A series of PBEsol calculations in VASP 6.6.1 was undertaken to establish the strain along [100] under uniaxial stress at which the volume per atom of ZrMoSi3Ge (Amm2) lies within 0.01 Å³ of 14.99 Å³. Only the settings -2.25, -1.5, -0.75 and 0 % are open to calculation in the present work.

The initial run was made at 0 % and produced 15.07 Å³. The value obtained so far is too high. Since stretching a crystal usually gives it more volume, the next run was made at -1.5 %, which gives 14.92 Å³. A straight line through the last two runs reaches the target at about -0.80 %. The nearest available setting is -0.75 %, which gave 14.99 Å³. This lies within the tolerance of the target, and the search is concluded after three runs.